**Among crystals of space group P4/mmm, one with the right shear modulus**

Among 14 crystals of space group P4/mmm, we look for one whose shear modulus is 89.1 GPa, give or take 3.0 GPa, using MACE-MPA-0 in MACE to calculate one candidate after another. Earlier calculations supply one number per candidate, the mean nearest-neighbour distance:

```
candidate	mean nearest-neighbour distance (Å)
MnFePt6	2.76
NbVC2	2.17
Fe4CoNi2Cu	2.51
Ba3HfNb2O9	2.25
CaTi2SnO6	2.11
Fe3Co2Ni	2.47
ZrZn4As2P2	2.49
SrSi2PbO6	2.02
CaCuO2	2.08
CuAgPt2	2.76
La2TiCoS6	2.46
YGaN2	2.31
CoNiSn4	2.69
BaSrGe2O6	2.10
```

Among crystals of space group P4/mmm, a larger mean nearest-neighbour distance has mostly gone with a lower shear modulus in earlier results, and the search uses this to pick candidates.

The search starts with CoNiSn4, whose shear modulus turns out to be 33.5 GPa.

The result lies below the target. We move to a crystal with a smaller mean nearest-neighbour distance, YGaN2 (2.31 Å), and get 87.2 GPa.

The value lies within the tolerance, which makes this crystal the answer to the search.